Goal: find the pressure at which MoB2 (P6/mmm) has a Fermi velocity of 6.44 ×10⁵ m/s, give or take 0.02 ×10⁵ m/s. Method: PBE in GPAW. The settings we could run are 0, 4, 8, 12 and 16 GPa. Nothing in between was computed.

First run at 0 GPa: 6.34 ×10⁵ m/s. The value from the first run is too low, and that run used the end setting of the range. So the only settings worth trying are on the opposite side. With 4 GPa the result is 6.44 ×10⁵ m/s. Good enough. The search ends here, after two runs in total.